The task is to find the share of Mo replaced by Cr at which FeCoMo4B4 (P4/m) has a density of 7.3 g/cm³, to within 0.1 g/cm³. The calculations use SevenNet-l3i5 in SevenNet. Keep in mind that runs are possible only at 0, 25, 50, 75 and 100 %.

We start at 25 % and obtain 8.2 g/cm³. Too high. With only one point we do not yet know which way to move, so we run at 50 % and get 7.8 g/cm³. From the last two runs, a straight line suggests 81 %. We take the nearest available setting, 75 %, and obtain 7.3 g/cm³. This is close enough to 7.3 g/cm³, so the search is complete after three runs.